### Which of the crystals of two elements meets the elastic constant C11 target

Using BLYP in SIESTA 5.4.2, candidates from 15 crystals of two elements are calculated in turn to find an elastic constant C11 of 170.60 GPa, within 20.00 GPa.

Known volume per atom of the candidates, taken from earlier calculations:

| candidate | structure | volume per atom (Å³) |
|---|---|---|
| CoRu | NiAs type | 13.059 |
| ScN | rock salt | 11.866 |
| YAu | CsCl type | 23.729 |
| ZrN | rock salt | 12.620 |
| MgF2 | fluorite | 10.702 |
| ScF3 | ReO3 type | 16.992 |
| TiN | rock salt | 9.984 |
| AlN | wurtzite | 10.953 |
| VIr | P4/mmm | 14.448 |
| WO3 | P4/nmm | 14.771 |
| Si3N4 | P6_3/m | 10.964 |
| LiMg | CsCl type | 20.462 |
| HfIr | P4/mmm | 18.246 |
| CaF2 | fluorite | 14.380 |
| NbN | rock salt | 11.305 |

Guide for the choice: in earlier results for crystals of two elements, volume per atom and elastic constant C11 mostly move in opposite directions, a larger volume per atom with a lower elastic constant C11. The first candidate is TiN. Its elastic constant C11 comes out as 517.24 GPa. The value lies above the target. A larger volume per atom is called for, and HfIr, at 18.246 Å³, gives 179.53 GPa. This is the crystal sought, and the search ends.